At which strain along [0001] under uniaxial stress does the maximum zone-centre phonon frequency without LO shift of MgZnO2 (R-3m) reach 499.9 cm⁻¹, within 1.0 cm⁻¹? We answered this with calculations using PBE in VASP 6.6.1. Calculations are available only at 0, +1.5, +3 and +4.5 %, so the answer is limited to these settings.

We started at 0 %, which gives 521.7 cm⁻¹.

With the first run at an extreme setting giving too high a value, there was only one way to go, and +3 % was run next, giving 508.1 cm⁻¹.

A linear estimate from the last two runs points to about +4.8 %. We used +4.5 %, as near to this as possible, and found 500.5 cm⁻¹.

That is close enough to the target, 499.9 cm⁻¹, and the search stops here after three runs.

A complete list of these runs, in the order in which they were made, is given in the table that follows.

```
strain (%)  max. phonon at Γ, no LO shift (cm⁻¹)
0                                          521.7
3                                          508.1
4.5                                        500.5
```